Here the search runs over 15 crystals of three elements: the aim is a maximum instantaneous d-shell moment of 1.461 μB, within 0.040 μB, and each candidate is calculated on its own with PBEsol+DMFT in w2dynamics. The structures used here come from an earlier relaxation with r2SCAN, a different method from the one used for the values. The calculations assume a paramagnet at 600 K.

Earlier calculations already give the maximum lasting d-shell moment of each candidate, as the table below shows.

```
candidate                   max. lasting moment of a d shell (μB)
Ni2CuSn3 (R-3c)                                              0.06
CaRu2O6 (P-31m)                                              0.87
In3Ru2Pb (Pmmm)                                              0.10
AlGaCo2 (P4/mmm)                                             0.17
V2GaC (R-3m)                                                 0.16
InNi3Sn2 (P6/mmm)                                            0.04
VWC2 (P4/mmm)                                                0.22
TaVC2 (P4/mmm)                                               0.24
TaMoN2 (Pmm2)                                                0.10
Hf2NbN (Cmmm)                                                0.12
Ti2VC3 (P-3m1)                                               0.13
MgNiO2 (P-6m2)                                               1.90
Ca2CuO3 (Immm)                                               0.75
BaTiSe3 (cubic perovskite)                                   0.05
Ti2TaSi6 (C222)                                              0.09
```

Looking at earlier results for crystals of three elements, a larger maximum lasting d-shell moment generally comes with a larger maximum instantaneous d-shell moment. This trend, limited to crystals of three elements, shapes the search. Beginning with Ti2VC3, we obtain a maximum instantaneous d-shell moment of 1.714 μB. That is too high, so the next candidate should have a smaller maximum lasting d-shell moment: InNi3Sn2, with 0.04 μB. It gives 0.959 μB. To bring the value up, the next choice has a larger maximum lasting d-shell moment: Hf2NbN, at 0.12 μB, giving 1.726 μB. To bring the value down, the next choice has a smaller maximum lasting d-shell moment: BaTiSe3, at 0.05 μB, giving 1.486 μB. That settles it: this is the crystal that meets the target of 1.461 μB.